Among 9 crystals that contain carbon, the target is an exciton binding energy of 1.435 eV to within 0.100 eV. Calculations use G0W0+BSE in VASP and treat one candidate at a time. The structures had been relaxed with r2SCAN+rVV10 before these calculations.

Earlier calculations already provide the refractive index at 589 nm with excitons for each candidate. These values are:

```
candidate       refractive index at 589 nm, with excitons
Se2C (Pnma)                                          2.14
Se2C (Pa-3)                                          2.07
CO2 (Cmce)                                           1.49
CO2 (rutile)                                         1.49
CO2 (Pa-3)                                           1.47
CO2 (P4_2/mnm)                                       1.48
CS2 (rutile)                                         1.90
Se2C (Pna2_1)                                        2.13
Se2C (rutile)                                        2.13
```

The search draws on a trend seen earlier for crystals that contain carbon: a higher refractive index at 589 nm with excitons mostly comes with a smaller exciton binding energy.

The first candidate is CS2, with an exciton binding energy of 2.198 eV. Too high. Next is Se2C (Pa-3), whose refractive index at 589 nm with excitons is higher at 2.07. Result: 1.768 eV. The result exceeds the target. Moving to a higher refractive index at 589 nm with excitons, we take Se2C (Pnma) (2.14), which gives 1.435 eV. This is the crystal the search was looking for.